Which of 11 crystals of space group R-3c has a band gap of 1.3 eV, within 0.2 eV? We calculate the band gap for one candidate at a time with PBE in CP2K 2026.2.

The volume per atom of every candidate is already known from earlier calculations. The table below collects these values.

| candidate | volume per atom (Å³) |
|---|---|
| LuAlO3 | 10.155 |
| HfHgO3 | 13.197 |
| LiTaO3 | 10.807 |
| YAlS3 | 19.663 |
| HfZnO3 | 11.914 |
| CdCO3 | 12.126 |
| Ag3BO3 | 14.577 |
| YAlO3 | 10.350 |
| YAlSe3 | 23.231 |
| Al5Ni | 15.042 |
| TlF3 | 17.350 |

The choice is guided by earlier results for crystals of space group R-3c: those whose volume per atom is larger mostly have a band gap that is smaller. We begin with CdCO3, whose band gap comes out as 2.6 eV. With the result above the target, we try Al5Ni, whose volume per atom of 15.042 Å³ is larger. Its result is 0.0 eV. From a linear estimate based on the last two results, the target lies at a volume per atom of about 13.584 Å³. Among those left, HfHgO3 is nearest (13.197 Å³) and gives 1.3 eV. That makes it the crystal the search was after, and it ends after three runs.